We want to know the biaxial strain in the (001) plane at which GaP (zinc blende) has a density of 4.045 g/cm³, to within 0.004 g/cm³. The runs below were done with rSCAN in GPAW. Calculations are available only at the following settings: -1, -0.5, 0, +0.5 and +1 %.

The search begins with a run at 0 %. The result is 4.069 g/cm³. The value so far is too high. Since stretching a crystal usually lowers its density, the next run moves to +0.5 %, which gives 4.047 g/cm³. That is close enough to the target of 4.045 g/cm³, and the search ends after two runs.